# Finding the pressure at which Sb2Te3 (C2/m) reaches a given lattice parameter a

The task is to find the pressure for which the lattice parameter a of Sb2Te3 (C2/m) equals 14.977 Å, allowing 0.010 Å. Runs are done with PBE+D3(BJ) in GPAW. Only 0, 0.5, 1, 1.5 and 2 GPa can be run, and nothing else is available.

Run 1, at 0 GPa, gives 15.122 Å.
1 GPa next, because the value is too high and pressure usually shortens the lattice parameters. Result: 15.008 Å.
The last two runs, joined by a straight line, meet the target at roughly 1.27 GPa. Using 1.5 GPa, the nearest available, gives 14.956 Å.
No setting meets the tolerance. 1 GPa and 1.5 GPa are neighbours and the target of 14.977 Å lies between their results, but neither is close enough. Closest is 1.5 GPa, at 14.956 Å. A straight line between the two reaches the target at about 1.30 GPa.

Each of the runs above appears in the following table, in chronological order.

| pressure (GPa) | a (Å) |
|---|---|
| 0 | 15.122 |
| 1 | 15.008 |
| 1.5 | 14.956 |